At what biaxial strain in the (0001) plane does the band gap of ZnHgSn2O6 (R3) reach 0.600 eV, within 0.010 eV? Calculations with PBEsol in GPAW answer the question. These calculations start from structures relaxed with PBE. The calculations could be run only at -1.2, 0, +1.2 and +2.4 %.

The search begins at +2.4 %, which gives 0.317 eV. The first run sat at one end of the range of settings, and its result came out too low. That leaves settings on one side only. The next run, at 0 %, gives 0.533 eV.

Following a straight line through the last two points leads to about −0.7 %. The nearest setting on offer is −1.2 %, and it yields 0.605 eV. This meets the target closely enough, and the search ends.